Target formation energy for Zn5CdO6 (R3): a scan over share of Zn replaced by Mg

This search looks for the share of Zn replaced by Mg that brings the formation energy of Zn5CdO6 (R3) to -2.2059 eV/atom. A deviation of up to 0.0500 eV/atom is accepted. All runs use PBEsol in VASP 6.6.1. The set of possible settings was limited to 0, 20, 60, 80 and 100 %.

The first run, at 20 %, gives -1.6042 eV/atom. The value is too high. A single run cannot show the trend, so we also run at 60 %. That gives -2.0151 eV/atom. By a linear estimate, the target lies at roughly 79 %. The run is made at 80 %, the nearest available setting. It returns -2.2181 eV/atom. With -2.2181 eV/atom at 80 %, the target is met. Three runs were needed in all.

The table below lists all runs described above, in the order in which they were made.

| share replaced (%) | formation energy (eV/atom) |
|---|---|
| 20 | -1.6042 |
| 60 | -2.0151 |
| 80 | -2.2181 |